**Selecting one of the crystals of space group Fm-3m by its maximum atomic spin moment**

Which of 9 crystals of space group Fm-3m has a maximum atomic spin moment of 6.88 μB, within 0.20 μB? The maximum atomic spin moment is calculated for one candidate at a time with PBE+U in VASP.

Before the search starts, the volume per atom of the candidates is already available from earlier calculations. The values are collected here.

```
candidate   volume per atom (Å³)
Rb3GdCl6                    38.8
Rb3CrF6                     19.6
Sr2LuVO6                    13.3
Mn6PbO8                     15.8
K3CrF6                      17.7
Rb2NaCrF6                   15.9
Sr2TaNiO6                   12.7
Cs3CrF6                     22.1
Gd6Fe7Pt16                  17.5
```

A guide for the search comes from earlier results for crystals of space group Fm-3m. Within this group, a larger volume per atom mostly goes with a larger maximum atomic spin moment.

1. Candidate 1 is Rb3CrF6, giving 2.91 μB.
2. Because the last result falls short of the target, Rb3GdCl6 is taken next for its larger volume per atom of 38.8 Å³. Its result is 6.85 μB.

This crystal is the one that was looked for, so the search ends here.